The thickness of a film with (010) faces is sought at which ZnCd3Se3S (Cm) has a band gap of 2.29 eV, to within 0.04 eV. The band gap is calculated with PBEsol using Quantum ESPRESSO. Calculations are available only at the following settings: 4.2, 6.2, 8.3 and 10.4 Å.

A first calculation at 6.2 Å gives 1.88 eV.

The value is too low. One run does not indicate the direction, so a second run follows at 4.2 Å, giving 2.31 eV.

The deviation from the target is within the tolerance. The search therefore ends.